Here 11 crystals of space group C2/m are searched for a density of 3.016 g/cm³, within 0.200 g/cm³, with one candidate at a time calculated by PBE+D3(BJ) in the unnamed plane-wave code.

The table below lists the mean atomic mass, already known, for each candidate.

```
candidate    mean atomic mass (u)
Hf3GeO8                     61.34
LiAsF4                      26.31
Sb2Te3                     125.26
Sb4Te3S3                    96.60
ZrHfSi2O8                   37.82
ZrHf2Se6                   102.45
CaMgCl4                     34.36
Sb2Se3                      96.09
Ti3Br4Cl2F6                 43.21
HfPt2Se6                   115.83
Sb2S3                       67.94
```

Earlier results for crystals of space group C2/m show that those with a higher mean atomic mass mostly have a higher density, which guides the choice among these candidates. To begin with, CaMgCl4 is calculated and yields 2.296 g/cm³. That is too low, so a crystal with a higher mean atomic mass comes next: Ti3Br4Cl2F6, whose mean atomic mass is 43.21 u. It gives 2.972 g/cm³. The crystal thus meets the target within the tolerance, and the search ended.